# Which biaxial strain in the (0001) plane gives GaAlP2 (P3m1) the strain normal to the plane we want?

The task is to find the biaxial strain in the (0001) plane at which GaAlP2 (P3m1) has a strain normal to the plane of 0.457 %, within 0.090 %, using LDA calculations in CP2K. Here the choice is restricted: a run can be set up at -2, -1, +1 and +2 %, but nowhere else.

The first run, at +2 %, gives -0.816 %. The result so far is too low, and physics points the way: a crystal that is stretched in a plane usually gets thinner across it. Moving accordingly to +1 % gives -0.412 %. A straight line through the last two runs reaches the target at about -1.2 %. The nearest available setting is -1 %, which gives 0.454 %. That is within the tolerance, so the search ends after three runs.

Laid out in order, the runs described above look like this.

| strain (%) | normal strain (%) |
|---|---|
| 2 | -0.816 |
| 1 | -0.412 |
| -1 | 0.454 |